The search looks among 13 crystals of two elements for one with a minimum direct gap of 2.222 eV ± 0.100 eV. Candidates are calculated one by one with HSE06 in the unnamed plane-wave code. The mean atomic mass of each candidate, known beforehand, is listed here.

```
candidate     structure  mean atomic mass (u)
ZrO2             P2_1/c                  41.1
MgSe        zinc blende                  51.6
Al2Se3           I4_1md                  58.2
In2Se3           I4_1md                  93.3
TeO2         P2_12_12_1                  53.2
K2O        antifluorite                  31.4
CaC2               C2/m                  21.4
InBr               Cmcm                  97.4
SiO2               Pa-3                  20.0
SnS                Pnma                  75.4
Cu3As         ReO3 type                  66.4
Ag3P          ReO3 type                  88.6
MgC2               C2/m                  16.1
```

For crystals of two elements, earlier results indicate that the minimum direct gap is mostly smaller where the mean atomic mass is higher. The choice of candidates follows this trend.

Candidate 1, TeO2, yields 4.584 eV. Too high. Next is InBr, whose mean atomic mass is higher at 97.4 u. Result: 2.038 eV. The last two results, on a straight line, place the target near a mean atomic mass of 94.2 u. We take In2Se3, the closest of the rest at 93.3 u, and obtain 2.281 eV. With this result the crystal in question is found, after three runs.